### Finding a crystal with a given formation energy among crystals that contain gallium

Goal: one of 13 crystals that contain gallium with a formation energy of −1.476 eV/atom, within 0.050 eV/atom. Candidates are calculated singly with PBE in Quantum ESPRESSO 7.5. I list below the known volume per atom of the candidates, as obtained in earlier calculations.

```
candidate	structure	volume per atom (Å³)
Ga5Sb2As2P	Cm	25.445
YSc4GaN6	P2/m	11.825
AlGaO3	cubic perovskite	9.967
AlGa3Sb2P2	Amm2	25.076
Ga2InBi3	I-4m2	35.622
AlGa3Sb4	P3m1	29.970
ScGa3N4	Pm-3m	10.304
AlGa2InSb4	R3m	31.683
Ga2SeS	Pmn2_1	25.369
Cr4GaCuS8	F-43m	17.729
Ga3CoCu	P3m1	14.502
Y3GaN4	R-3m	13.480
Ga2SbP	P-4m2	25.192
```

For crystals that contain gallium, earlier results link a larger volume per atom to a higher formation energy in most cases. I pick candidates with this in mind.

1. For Ga3CoCu, the first candidate, the formation energy comes out as −0.209 eV/atom.
2. That is too high, so I take a crystal with a smaller volume per atom next: ScGa3N4, whose volume per atom is 10.304 Å³. It gives −0.412 eV/atom.
3. The result is above the target. Next is AlGaO3, with a smaller volume per atom of 9.967 Å³, which gives −1.517 eV/atom.

The result lies within the tolerance, so this crystal is the one sought.